Problem: which of the 10 crystals that contain niobium has a density of 12.47 g/cm³, to within 0.20 g/cm³? The density is calculated with MACE-MPA-0 in MACE 0.3.16, one candidate at a time.

The mean atomic mass, already known for each candidate, is listed below.

```
candidate         mean atomic mass (u)
TaNb2N3 (Cmcm)                    68.1
Ta3NbC4 (C2/m)                    85.5
TaNbB2 (R-3m)                     73.9
ZrNbC2 (P3m1)                     52.0
NbAsP (C2/m)                      66.3
Na2NbSbO6 (R3)                    35.7
Li4NbSbO6 (C2)                    28.2
Ta2NbSiC2 (I4mm)                  84.5
Ca2NbBiO6 (Pmm2)                  47.8
ScNbGe2O8 (I-4)                   34.3
```

Earlier results for crystals that contain niobium show that those with a higher mean atomic mass mostly have a higher density. This guides the choice.

Candidate 1 is ScNbGe2O8, with a density of 5.47 g/cm³. The value is too low. Moving to a higher mean atomic mass, Ta2NbSiC2 (84.5 u) gives 10.03 g/cm³. Too low. We therefore take Ta3NbC4, whose mean atomic mass is higher (85.5 u), and obtain 12.61 g/cm³. This crystal therefore meets the requirement, which ends the search.